The aim here is to find the pressure at which InP (zinc blende) has a phonon-limited hole mobility at 300 K of 170 cm²/(V s), within 2 cm²/(V s). The calculations use PBEsol in Quantum ESPRESSO 7.5. The mobility also draws on other calculations: HSE06 bands from VASP, and GGA electron–phonon couplings from Quantum ESPRESSO. We only have calculations at 0, 2, 4 and 8 GPa, so those are the settings to choose from.

The first run, at 2 GPa, gives 185 cm²/(V s). That is too high, and one run doesn't show which way to go, so a second run follows at 0 GPa. It gives 169 cm²/(V s).

This lands within the tolerance around the target of 170 cm²/(V s), so no further runs are needed. For exactly 170 cm²/(V s), interpolation between the runs suggests about 0.12 GPa.